Which of the zinc-doped crystals meets a target substitution energy?

The aim is to identify, from 9 zinc-doped crystals, a crystal whose substitution energy equals 0.57 eV with a tolerance of 0.02 eV. Candidates are calculated one after another with PBE+D3(BJ) in GPAW 26.7.0. Previously computed values of the distance to the site's neighbours are collected for all candidates in the following table.

| candidate | crystal structure | defect | mean distance to neighbours (Å) |
|---|---|---|---|
| InS | P6_3/mmc | Zn-doped, cell of 32 atoms | 2.43 |
| GaInSe2 | R3m | Zn-doped, cell of 28 atoms | 2.52 |
| Al4TeSeS2 | P3m1 | Zn-doped, cell of 32 atoms | 2.42 |
| GaS | R-3m | Zn-doped, cell of 28 atoms | 2.36 |
| Ga3InSe2S2 | P3m1 | Zn-doped, cell of 32 atoms | 2.37 |
| GaSe | P6_3/mmc | Zn-doped, −0.8% biaxial strain in the (0001) plane, cell of 32 atoms | 2.43 |
| In4TeSe2S | P3m1 | Zn-doped, cell of 32 atoms | 2.53 |
| GaTe | P-6m2 | Zn-doped, cell of 32 atoms | 2.57 |
| CdPbTe2 | R3m | Zn-doped, cell of 28 atoms | 2.65 |

Earlier results for zinc-doped crystals indicate that those with a larger distance to the site's neighbours mostly have a lower substitution energy, and this trend guides the choice of candidates.

For the first candidate, Zn-doped Al4TeSeS2, the calculated substitution energy is 0.88 eV.

Since the result lies above the target, the next candidate should have a larger distance to the site's neighbours. The choice is Zn-doped In4TeSe2S (2.53 Å), giving 0.57 eV.

Agreement with 0.57 eV is achieved within the tolerance, identifying this crystal as the one sought.